## Tuning Cs2InAgBr6 (Fm-3m) to a wanted band gap by varying the pressure

To find the pressure that brings the band gap of Cs2InAgBr6 (Fm-3m) to 1.863 eV (within 0.009 eV), I ran a series of PBE0 calculations with VASP. Before these calculations, the structures had been relaxed with a different method, PBEsol. Only the following settings are available for the runs: 0, 1.5, 3, 4.5 and 6 GPa.

I started at 4.5 GPa, which gives 1.807 eV. Too low, but a single run doesn't show the trend. A second run at 3 GPa gives 1.823 eV. A linear estimate from the last two runs says about -0.8 GPa. So the next run is at 0 GPa, the nearest available, giving 1.884 eV. The linear estimate through the last two runs is about 1.0 GPa. Running the nearest setting, 1.5 GPa, gives 1.841 eV. Neither 0 GPa nor 1.5 GPa is within the tolerance, although the target of 1.863 eV sits between their results and no setting lies between them. The closest result belongs to 0 GPa: 1.884 eV. A linear estimate places the target at about 0.7 GPa.